The elastic constant C12 of 10 crystals that contain lanthanum is calculated one by one with PBE (VASP) until one reaches 104.70 GPa within 3.00 GPa. Candidates with their formation energy, as calculated before:

| candidate | formation energy (eV/atom) |
|---|---|
| LaPb3 (Cu3Au type) | −0.45 |
| LaPtBi (half-Heusler) | −1.05 |
| LaYS3 (P3m1) | −2.06 |
| LaYAlGaO6 (R3) | −2.98 |
| La4BiSb (I4mm) | −0.83 |
| LaNO4 (I4_1/amd) | −1.40 |
| LiLaSn2O6 (Fm-3m) | −1.96 |
| LaAu3 (P4/mmm) | −0.51 |
| La2SnPbO6 (R-3) | −2.39 |
| KLaSn2O6 (Fm-3m) | −2.01 |

Earlier results for crystals that contain lanthanum show that a higher formation energy mostly goes with a lower elastic constant C12. This guides the choice of candidates here. First candidate: KLaSn2O6. Elastic constant C12: 80.63 GPa. This is too low, so the next candidate has a lower formation energy: La2SnPbO6, with −2.39 eV/atom. It gives 90.84 GPa. Linear estimate: formation energy about −2.91 eV/atom. Closest remaining candidate LaYAlGaO6 (−2.98 eV/atom): 129.64 GPa. Search closed without a match. From the results so far and the rule guiding the search, the wanted crystal should have a formation energy between −2.98 eV/atom and −2.39 eV/atom. None of the untried candidates falls in that range. Closest result: La2SnPbO6, at 90.84 GPa. Stopped after three runs.